Band gap among crystals that contain lithium

Target: band gap of 1.343 eV, tolerance 0.200 eV, among 13 crystals that contain lithium. Band gap is computed per candidate, using PBE+D3(BJ) in Quantum ESPRESSO.

Known mean atomic mass for each candidate:

```
candidate,structure,mean atomic mass (u)
LiH4C3N3O4,P-1,10
LiH2N,Pccn,6
LiBiCl4,C2/m,60
SrLi4Se2F2,P4/mmm,35
Li2CuBr2Cl,P3m1,45
LiGaH4O4,P2/m,14
LiBiBr4,R-3m,89
LiNO3,R3m,14
Li4Ga4Se7S,P3m1,56
LiPH2O2,C2/m,12
LiGa2,P6/mmm,49
LiGaO2,P4mm,27
Li2Ag4S3,P-3m1,60
```

Among crystals that contain lithium, earlier results link a higher mean atomic mass to a smaller band gap in most cases. The search uses this to pick the next candidate.

The first crystal calculated is Li2CuBr2Cl, with a band gap of 2.183 eV. The result is above target, so Li4Ga4Se7S, with a higher mean atomic mass of 56 u, is next. It gives 0.000 eV. A straight line through the last two results puts the target at a mean atomic mass of about 49 u. Closest remaining: LiGa2 (49 u), giving 0.000 eV. After three runs, the search stops here. The trend in the results and the search rule place the wanted mean atomic mass between 45 u and 49 u, and no untried crystal has a value there. The nearest was Li2CuBr2Cl's, at 2.183 eV.